Calculations with r2SCAN in the unnamed plane-wave code are used to locate the pressure at which TaNbRu2 (P4mm) has a volume per atom of 15.749 Å³, within 0.020 Å³. Calculations are available only at 0, 2, 4 and 8 GPa.

Beginning at 0 GPa, the calculation returns 15.880 Å³. It is known that pressure lowers the volume per atom. Given a result that is too high, the search continued with 4 GPa, which gave 15.626 Å³. A straight line through the last two runs reaches the target at about 2.1 GPa. The nearest available setting is 2 GPa, which gives 15.748 Å³. This satisfies the tolerance around the target 15.749 Å³, and the search concludes after three runs.